The aim is to find, among 11 crystals that contain cadmium, one whose Debye temperature equals 200.01 K within 6.00 K. Candidates are calculated one at a time with PET-MAD-S 1.6, using UPET. For each candidate, the mean nearest-neighbour distance from earlier calculations is given below.

| candidate | structure | mean nearest-neighbour distance (Å) |
|---|---|---|
| Li2CdSiSe4 | I-4 | 2.4009 |
| Cd2Cu4Si2TeSe7 | Cm | 2.3900 |
| BeCd3SeS3 | P3m1 | 2.4139 |
| MgCd5TeSe5 | Cm | 2.6435 |
| MgCdTeSe | P3m1 | 2.6556 |
| SrCdF4 | R-3m | 2.3539 |
| CdS | wurtzite | 2.5410 |
| CdHg4Te4Se | P1 | 2.7643 |
| Cd2AsI | R-3m | 2.8877 |
| CaCd2P2 | P-3m1 | 2.6938 |
| Cd4Te3Se | P-43m | 2.7478 |

Earlier results for crystals that contain cadmium show that those with a larger mean nearest-neighbour distance mostly have a lower Debye temperature. This guides the choice of candidates.

For Cd2AsI, the first candidate, the Debye temperature comes out as 168.50 K. The value is too low. We therefore turn to CdHg4Te4Se, whose mean nearest-neighbour distance is smaller at 2.7643 Å, and obtain 133.37 K. Against the rule of thumb, CdHg4Te4Se leads away from the target, indicating that the mean nearest-neighbour distance alone does not decide the result. We continue the search. To raise the result, we select CdS, with a smaller mean nearest-neighbour distance of 2.5410 Å. Its value is 203.16 K. After three runs, the target is met by CdS, with 203.16 K.